The aim was to find which of 12 crystals of space group Cm had an effective hole mass of 2.269 mₑ, within 0.100 mₑ. The effective hole mass was calculated with PBE in GPAW 26.7.0, one candidate at a time. The geometries used here came from an earlier relaxation with PBEsol.

Values of the minimum direct gap, taken from earlier calculations, were available for all candidates and are listed below.

| candidate | minimum direct gap (eV) |
|---|---|
| ScAl3O6 | 4.441 |
| Al3Ga2InAs6 | 0.903 |
| AlGa2AsP2 | 1.691 |
| Y3AlGa2N6 | 1.994 |
| ScInN2 | 1.507 |
| Al7SbAs2P4 | 0.732 |
| Mg2ZnHgS4 | 1.589 |
| AlGaInP3 | 1.700 |
| Si3PbC4 | 1.628 |
| Al3GaIn2P6 | 1.555 |
| Y2SiGeO7 | 4.622 |
| ZnCd3HgSe5 | 0.317 |

The choice of candidates followed earlier results for crystals of space group Cm, in which a larger minimum direct gap mostly came with a larger effective hole mass.

1. The first candidate was Al3GaIn2P6, with an effective hole mass of 0.264 mₑ.
2. The result fell short of the target, and ScAl3O6, whose minimum direct gap was 4.441 eV, was chosen for its larger minimum direct gap. It gave 3.947 mₑ.
3. A result that high called for a smaller minimum direct gap. The next candidate, Y3AlGa2N6, with a minimum direct gap of 1.994 eV, gave 2.240 mₑ.

With this result, the crystal that had been sought was found after three runs.